Finding the biaxial strain in the (0001) plane that gives Li2ZrN2 (P-3m1) a target density

For Li2ZrN2 (P-3m1), the biaxial strain in the (0001) plane is varied until the density comes to 4.38 g/cm³ within 0.01 g/cm³. Runs use VASP 6.6.1 with PBEsol. The available settings are -1.6, -0.8, 0, +0.8 and +1.6 %. Runs at other settings are not possible.

A first run at 0 % yields 4.43 g/cm³. So far the value is too high. Given that stretching a crystal usually lowers its density, +1.6 % is run next and produces 4.33 g/cm³. Drawing a straight line through the last two runs puts the target at about +0.80 %. The run at +0.8 %, nearest to it, gives 4.38 g/cm³. This meets the target 4.38 g/cm³ within the tolerance. The search ends here, after three runs.